The thickness of a film with (001) faces at which the electron affinity of La2SO6 (C2/c) attains 1.134 eV, to within 0.002 eV, is to be determined. For this purpose, calculations are carried out with PBE using Quantum ESPRESSO 7.5. The settings open to calculation are restricted to 4, 8.1, 12.1 and 16.1 Å.

The search is begun at 12.1 Å, where 1.138 eV is obtained. This exceeds the target, but one run alone does not reveal how the value responds to the setting. A second run at 16.1 Å gives 1.134 eV. Since this falls within the tolerance, the search is complete, two runs having been made.